This section shows how the biaxial strain in the (001) plane needed for a density of 2.288 g/cm³ in AlP (zinc blende) can be found by calculation. We accept a deviation of 0.005 g/cm³ and use PET-OMAD-S in UPET 0.3.1. The calculations can be carried out only at the following settings: -1.5, 0, +1.5 and +3 %.

The first run, at 0 %, gives 2.351 g/cm³.
The value so far is too high. We know that stretching a crystal usually lowers its density, so the next setting to try is +3 %. It gives 2.291 g/cm³.
Since this value is close enough to the target of 2.288 g/cm³, the search is complete. It took two runs.